## Matching a target density of states near the Fermi level within a set of films that contain molybdenum

We search 10 films that contain molybdenum for a crystal with a density of states near the Fermi level of 0.54 states/eV per atom, accepting deviations up to 0.02 states/eV per atom. Each candidate is calculated separately with PBEsol in GPAW 26.7.0.

The starting point is the mean nearest-neighbour distance of the candidates, taken from earlier calculations and given in the following table.

| candidate | crystal structure | film | mean nearest-neighbour distance (Å) |
|---|---|---|---|
| MoGe2(001) | I4/mmm | 4.1 Å | 2.6131 |
| MoSi2C3(010) | Imm2 | 9.6 Å | 1.8445 |
| TaW2Mo2(100) | C2/m | 6.5 Å | 2.6230 |
| HfMo2Si6(001) | C222 | 6.5 Å | 2.5282 |
| HfMoSi(001) | Pnma | 8.1 Å | 2.5644 |
| Ag2Mo3(001) | – | 8 Å, Ag at the surface | 2.7423 |
| Nb2MoSi6(001) | C222 | 13.1 Å | 2.5440 |
| LiMoC2(11-20) | R-3m | 9.2 Å | 2.0029 |
| W2Mo5(0001) | – | 13 Å, Mo at the surface | 2.6062 |
| AlMoGe(001) | – | 8 Å, Al at the surface | 2.6138 |

In earlier results for films that contain molybdenum, those with a larger mean nearest-neighbour distance have mostly shown a higher density of states near the Fermi level too, and the selection of candidates relies on this. For LiMoC2(11-20), with which the search opens, the result is 0.39 states/eV per atom. The result is below the target, so we continue with HfMo2Si6(001), a candidate with a larger mean nearest-neighbour distance (2.5282 Å), and obtain 0.53 states/eV per atom. That agrees with the target of 0.54 states/eV per atom closely enough, so this is the crystal in question, and the search stops.